## A screen of elemental crystals for a target phonon-limited resistivity at 300 K

The search covers 13 elemental crystals. Its aim is a phonon-limited resistivity at 300 K of 16.4 μΩ cm, within 2.0 μΩ cm. Each step is one calculation with PBEsol in the unnamed code. The Drude plasma energy of every candidate is known from earlier calculations. It is listed below.

\begin{tabular}{lr}
\hline
candidate & Drude plasma energy (eV) \\
\hline
Li (bcc) & 6.710 \\
Cu (R-3m) & 8.703 \\
Cu (hcp) & 8.756 \\
K (fcc) & 4.224 \\
Sc (hcp) & 3.946 \\
Nb (bcc) & 9.383 \\
Rh (fcc) & 10.206 \\
Lu (R-3m) & 3.649 \\
Sc (R-3m) & 3.352 \\
Ru (hcp) & 8.913 \\
Pt (P6\_3/mmc) & 6.911 \\
Na (fcc) & 6.032 \\
Ag (fcc) & 9.209 \\
\hline
\end{tabular}

For elemental crystals, the Drude plasma energy and the phonon-limited resistivity at 300 K tend to move in opposite directions. A higher Drude plasma energy usually means a lower phonon-limited resistivity at 300 K. The search uses this pattern.

First, Sc (hcp) is calculated. It gives 41.5 μΩ cm. This is above the target. The next candidate should have a higher Drude plasma energy. The choice is Pt (6.911 eV), which gives 16.9 μΩ cm. This crystal is the one that was looked for.